Out of 12 films with (110) faces, one with an electron affinity of 2.9 eV is wanted, within 0.1 eV. The electron affinity of each candidate is calculated separately, with PBE in CP2K 2026.2. The calculations were performed on crystal structures previously relaxed with r2SCAN. Earlier calculations give the band gap of each candidate, as listed below.

```
candidate       crystal structure                     film  band gap (eV)
LuPO4(110)               I4_1/amd                    4.8 Å          4.294
YPtSb(110)           half-Heusler                    4.6 Å          0.215
Ge(110)                   diamond         10.2 Å, H-capped          0.738
Ba2YTaO6(110)               Fm-3m                   11.9 Å          2.362
AlAs(110)                       –  14 Å, As at the surface          0.896
LiF(110)                rock salt                   12.9 Å          6.178
InAgS2(110)                 I-42d                    4.2 Å          2.085
Al7Sb2As5(110)                  –  14 Å, Sb at the surface          0.390
Li2SiO3(110)               Cmc2_1                    4.6 Å          4.131
YAuSn(110)           half-Heusler                    4.7 Å          0.401
ScNiSb(110)          half-Heusler                    4.3 Å          0.439
ZrCoBi(110)          half-Heusler                    4.4 Å          0.186
```

Since earlier results for films with (110) faces mostly pair a larger band gap with a smaller electron affinity, the band gap of each candidate serves as a guide to its electron affinity. Starting with Ge(110), the calculated electron affinity is 3.6 eV. The result is above the target. We therefore move to a crystal with a larger band gap, namely Ba2YTaO6(110) (2.362 eV), which gives 2.9 eV. The result lies within the tolerance, which makes this the crystal the search set out to find.